Calculations with SevenNet-0 in SevenNet are used to find at which biaxial strain in the (010) plane the volume per atom of WMo4As3P2 (Cm) comes to 16.146 Å³, within 0.020 Å³. Runs could be performed at -2, -1, 0, +1 and +2 % and at no other settings.

Starting at 0 %, the value obtained is 15.972 Å³. The value so far was too low. Since stretching a crystal usually gives it more volume, the next run moved to +2 %, which gave 16.159 Å³. So +2 % is the answer, with a value of 16.159 Å³, found after two runs.